We search 14 crystals of space group R3m for a density of 6.9 g/cm³, within 0.1 g/cm³, running PBEsol in VASP on a single candidate at each step.

For all candidates, the mean atomic mass is available beforehand, as listed below.

| candidate | mean atomic mass (u) |
|---|---|
| CoCuSeO | 54 |
| AlNiCu2 | 53 |
| ZnSn4Te4Se | 113 |
| CaAg4SbP | 89 |
| ZnBe3Te4 | 75 |
| ZrSi4Ge2C3 | 38 |
| In5Au2Sb7 | 130 |
| CuSiBiS | 83 |
| SrZrPd2As2 | 90 |
| Si6Ge2PbC5 | 42 |
| Ba3LaTa3O12 | 68 |
| Y2Al2Ga3N7 | 38 |
| Sn5Bi3 | 153 |
| Zn4Se3S | 66 |

The search draws on earlier results for crystals of space group R3m, which show that a higher mean atomic mass mostly comes with a higher density.

For the first candidate, CuSiBiS, the calculation yields a density of 6.1 g/cm³. This is too low, so the next candidate has a higher mean atomic mass: SrZrPd2As2, at 90 u. It gives 7.0 g/cm³. This crystal matches the target of 6.9 g/cm³, so no further candidate is needed.